Out of 11 crystals that contain silicon we seek one whose band gap is 4.548 eV to within 0.100 eV, computing the band gap for one candidate at a time with LDA in VASP. Before the search starts, the formation energy of the candidates is already available from earlier calculations. The values are collected here.

| candidate | structure | formation energy (eV/atom) |
|---|---|---|
| CoSiC | half-Heusler | 0.7193 |
| SiGeS4 | I4_1/a | -0.5402 |
| HfSiGePbO8 | P-1 | -2.4586 |
| Si5SnN8 | Pm | -1.1266 |
| Y2Si3O9 | P6_3/mcm | -3.4767 |
| MgSiP2 | Pna2_1 | -0.4280 |
| Ti2NiRuSi2 | R-3m | -0.4364 |
| SrAg2Si2 | I4/mmm | -0.3829 |
| ZrSiN2O | Cm | -2.0335 |
| NbWSi2Ge2 | Amm2 | -0.3273 |
| SiGeSn2O8 | Immm | -2.2524 |

In earlier results for crystals that contain silicon, those with a higher formation energy mostly had a smaller band gap. This trend is used to decide which candidate to try next. The first candidate is SiGeSn2O8, with a band gap of 1.697 eV. Because the last result falls short of the target, Y2Si3O9 is taken next for its lower formation energy of -3.4767 eV/atom. Its result is 4.584 eV. The deviation is within the tolerance. The crystal sought has therefore been found after two runs.